### The density of TiTaNb2C4 (P2/m) as a function of strain along [010] under uniaxial stress: work so far

The question for TiTaNb2C4 (P2/m) is at which strain along [010] under uniaxial stress its density reaches 8.71 g/cm³, within 0.01 g/cm³. We answer it with r2SCAN calculations in the unnamed plane-wave code. The setup allows runs at 0, +1.2, +2.4 and +3.6 % only, and nothing in between.

A first run at +3.6 % yields 8.60 g/cm³. Our current value was too low. Physics helps here: stretching a crystal usually lowers its density. That fixes the side of the next setting, +2.4 %, and the run there gave 8.65 g/cm³. Taking a straight line through the last two runs, we expect the target near +1.0 %. The run at +1.2 %, the nearest setting available, gives 8.71 g/cm³. That result falls inside the tolerance, and the search ends after three runs.